The question for this entry: at which biaxial strain in the (0001) plane does the in-plane stress of ZrPCl (P3m1) reach -2.0 GPa, within 0.2 GPa? We answer it with PET-OMat-S+D3(BJ) calculations in UPET. The setup allows runs at -1.6, -0.8, +0.8 and +1.6 % and at nothing in between.

Our first setting is +0.8 %. It gives 1.1 GPa. Our last value was too high, and since more stretching needs more tensile stress, we know where to look next. The run at -1.6 % gives -2.1 GPa. This is close enough to the target of -2.0 GPa, and the search stops after two runs. By interpolation between the runs, -2.0 GPa exactly corresponds to about -1.525 %.